Finding a wanted band gap among crystals of three elements

Which of 13 crystals of three elements has a band gap of 0.8 eV, within 0.2 eV? Each candidate is calculated in turn. The calculations use PBE+D3(BJ) in Quantum ESPRESSO. Each candidate already has a calculated formation energy. The values are as follows.

| candidate | structure | formation energy (eV/atom) |
|---|---|---|
| B7SbN8 | Imm2 | -0.309 |
| MgB2H8 | P-3m1 | -0.118 |
| Bi2TeSe2 | R-3m | -0.314 |
| Zn2PI | P3m1 | -0.359 |
| Cd2AsI | P3m1 | -0.269 |
| Mg4H2O5 | P-3m1 | -2.334 |
| AlCuBr4 | Cmmm | -0.897 |
| B3SbN4 | Imm2 | -0.036 |
| GaInO2 | P3m1 | -1.292 |
| LiLaBr4 | R-3m | -1.742 |
| InSeBr | Pnma | -0.678 |
| Au2Hg2O5 | P-3m1 | 0.147 |
| AlGaO3 | R3m | -2.314 |

The candidates are crystals of three elements. For such crystals of three elements, earlier results link a higher formation energy with a smaller band gap in most cases. The choice relies on this link.

The search starts with Mg4H2O5. The result is 4.5 eV.

The result is too high. Next comes Bi2TeSe2, with a higher formation energy of -0.314 eV/atom. Its value is 0.5 eV.

The last two results define a straight line. It reaches the target at a formation energy of roughly -0.466 eV/atom. Zn2PI, at -0.359 eV/atom, is the nearest remaining crystal. It yields 0.8 eV.

This is the crystal sought. The search is complete.